### Biaxial strain in the (001) plane and the maximum zone-centre phonon frequency without LO shift of V2O5 (P2_1/m)

r2SCAN+D3(BJ) calculations in the unnamed plane-wave code locate the biaxial strain in the (001) plane that gives V2O5 (P2_1/m) a maximum zone-centre phonon frequency without LO shift of 1095.9 cm⁻¹, within 0.7 cm⁻¹. The setup permits calculations at -2.4, -1.2, 0, +1.2 and +2.4 % and at no other settings.

A first calculation at 0 % returns 1103.2 cm⁻¹. With the value too high and only one run done, we test −1.2 % to find the direction. It returns 1106.4 cm⁻¹.

The straight line through the two latest runs hits the target at about +2.7 %. We take +2.4 %, the nearest setting, and obtain 1095.4 cm⁻¹. That result meets the tolerance, and the search ends after three runs.